Using PET-OMAD-S in UPET, we look for the pressure that brings the lattice parameter b of TiSi2 (Fddd) to 8.179 Å, within 0.010 Å. Keep in mind, though, that runs are possible at 0, 4, 8 and 12 GPa and nowhere in between.

The first run is at 12 GPa, and it comes out at 7.927 Å. What we have so far is too low. Physics helps here: pressure usually shortens the lattice parameters. Following that, the next setting is 4 GPa, and it gives 8.080 Å. The linear estimate from the last two runs is about -1.2 GPa. We take 0 GPa, as close as we can get, which gives 8.174 Å. That is within the tolerance of the target, so the search stops here.